# Finding the strain along [1-100] under uniaxial stress that gives ReSnS4 (P-6m2) the wanted density

For ReSnS4 (P-6m2), I look for the strain along [1-100] under uniaxial stress that brings the density to 6.11 g/cm³, with a tolerance of 0.01 g/cm³. Each run is a PBE+D3(BJ) calculation in VASP. The settings at which I am able to carry out runs are -3, -1.5, 0, +1.5 and +3 %.

I start with a run at +1.5 % and obtain 6.08 g/cm³.

My result is too low at this point. Since stretching a crystal usually lowers its density, the next setting should be 0 %. It gives 6.11 g/cm³.

That meets the tolerance, and the search is complete.